Which of 15 crystals of space group P-62m has a density of 4.7 g/cm³, within 0.4 g/cm³? To answer this, we calculated the density of the candidates one at a time, with PET-OMAD-S in UPET 0.3.1.

The following table lists the candidates together with their mean atomic mass, known in advance.

| candidate | mean atomic mass (u) |
|---|---|
| CaAgAs | 74 |
| Ti5V | 48 |
| Hf3Sb2S3 | 109 |
| Ti6Si2B | 39 |
| HfRhGe | 118 |
| CaCdGe | 75 |
| V4P2C | 40 |
| ScRuGe | 73 |
| CaHgSb | 121 |
| TaNb2N3 | 68 |
| Rb5NaSe3 | 76 |
| HfOsSi | 132 |
| Mg4PCl5 | 31 |
| Rb5AgTe3 | 102 |
| Ti5Ta | 70 |

Earlier results for crystals of space group P-62m show that those with a higher mean atomic mass mostly also have a higher density, and this was used to guide the choice of candidates.

The first candidate was HfOsSi, whose density came out as 14.3 g/cm³. Since the value lay above the target, the next candidate was V4P2C, which has a lower mean atomic mass of 40 u, and its calculation returned 5.8 g/cm³. That was higher than wanted, so the search continued with Mg4PCl5, which has a lower mean atomic mass at 31 u. Its result was 2.1 g/cm³. The last two results, joined by a straight line, suggest a mean atomic mass of about 37 u. The nearest remaining candidate is Ti6Si2B (39 u), for which we found 4.6 g/cm³. The search therefore stopped with this crystal as the one being looked for.